The target is a band gap of 1.26 eV for ZnSe (zinc blende), within 0.02 eV. The corresponding pressure is located by a sequence of PBE calculations in the unnamed plane-wave code. Calculations can be carried out only at -2, -1, 0, 0.3, 0.7, 1.5, 3, 5, 7.5 and 10 GPa.

A first calculation at 0 GPa gives 1.15 eV. This is too low, and a single run does not show in which direction to move. A second run is therefore made at 1.5 GPa, giving 1.25 eV. The result is within the tolerance, so the search is complete after two runs.